This search sought the thickness of a film with (001) faces giving IrW (Pmma) a work function of 5.068 eV, within 0.006 eV. All runs used LDA with SIESTA 5.4.2. All structures were taken from prior relaxations with r2SCAN. Runs were possible only at 4.8, 9.6, 14.4 and 19.2 Å.

The first run, at 14.4 Å, gave 5.110 eV. Too high, but one point did not fix the direction. A second run at 4.8 Å gave 5.188 eV. The last step went the wrong way, so the next run was at 19.2 Å, on the other side. It gave 5.071 eV. This was close enough to 5.068 eV to end the search. In total it took three runs.